Which biaxial strain in the (0001) plane gives Al3Ga2BN6 (P31m) a volume per atom of 9.72 Å³, to within 0.03 Å³? Runs with PBEsol in VASP 6.6.1 settle the question. For this task, you pick your runs from -2, -1, 0, +1 and +2 % and from nothing else.

At 0 %, the first calculation yields 9.85 Å³. So far the result is too high. We know that stretching a crystal usually gives it more volume. This tells us which side to search, and the next run uses -2 %, which gives 9.55 Å³. Drawing a straight line through the last two results puts the target near -0.9 %. The run at -1 %, the nearest setting, gives 9.70 Å³. This lies within the tolerance, so the search stops.